Using PBEsol in VASP, I calculate the effective electron mass of one candidate at a time until one of 15 crystals that contain zirconium reaches 0.41 mₑ, within 0.03 mₑ.

For each candidate, the minimum direct gap is known from earlier calculations and is given here.

```
candidate            structure  minimum direct gap (eV)
ZrGa2PbO6                  R32                    2.597
LuZr2AlO7                 Imma                    1.073
Ba3ZrTi2O9                Cmm2                    2.376
ZrSn2N4                    R3m                    0.984
Zr3SiO8                   Pmm2                    2.676
ZrSnO3        cubic perovskite                    1.687
Ba2ZrHfO6                Fm-3m                    3.281
ZrSO                     P-4m2                    1.468
Zr3Si6Ge3N16                P1                    2.793
Zr3HfS8                   Amm2                    0.840
BaCaZrHfO6                 I-4                    3.892
Zr2SiGeO8                 Pmmm                    1.383
Zr2GeO6                   Immm                    1.016
ZrHfGe2O6                 Pmm2                    1.896
Ca2ZrHfO6                 I4/m                    3.907
```

Within crystals that contain zirconium, the earlier data show that a larger minimum direct gap usually means a larger effective electron mass. This guides which crystal I look at next. First I calculate ZrGa2PbO6, which gives 0.73 mₑ. That is too high, so I turn to a crystal with a smaller minimum direct gap: Zr2SiGeO8, whose minimum direct gap is 1.383 eV. It gives 0.38 mₑ. This candidate is the one I wanted, found after two runs.